The question here is at which pressure the change in volume per atom of GaCuO2 (I4mm) reaches -16.2 %, to within 0.7 %. We answer it with r2SCAN+D3(BJ) calculations in the unnamed code. The calculations can only be run at the following settings: 4, 8, 12 and 16 GPa.

The first run, at 4 GPa, gives -4.5 %. With the starting setting at one extreme and its result too high, the remaining options all lay in one direction. Following that direction, 8 GPa was run next and gave -10.1 %. Assuming the result changes linearly through the last two runs, the target lies at about 12.4 GPa. Using the nearest possible setting, 12 GPa, we obtain -14.4 %. We are closer but not there yet. Continuing in the same direction to 16 GPa, we find -17.7 %. Neither 12 GPa nor 16 GPa gives a result within the tolerance, although the target of -16.2 % lies between them and they are neighbours among the available settings. We therefore take 16 GPa as the closest, with -17.7 %. If the result changed linearly between the two, the target would be reached at about 14.2 GPa.